At what shear strain between [0001] and [11-20] does the band gap of AlPO4 (P3_221) come to 5.742 eV, within 0.007 eV? Calculations with revPBE in SIESTA 5.4.2 answer this. Before these calculations, all structures were relaxed with PBE. The available settings are limited to 0, +2.25, +4.5 and +6.75 %.

At 0 %, the first calculation yields 5.764 eV. The first run already used a setting at one end of the range, and its result came out too high. That leaves only the settings on one side, so the next run uses +4.5 %, which gives 5.680 eV. Since the runs at 0 % and +4.5 % bracket the target, the next run is at +2.25 %, in between. The result is 5.738 eV. This lies within the tolerance around the target of 5.742 eV, and the search stops after three runs. Between the runs, the value would pass exactly 5.742 eV at about +1.90 %, judging by interpolation.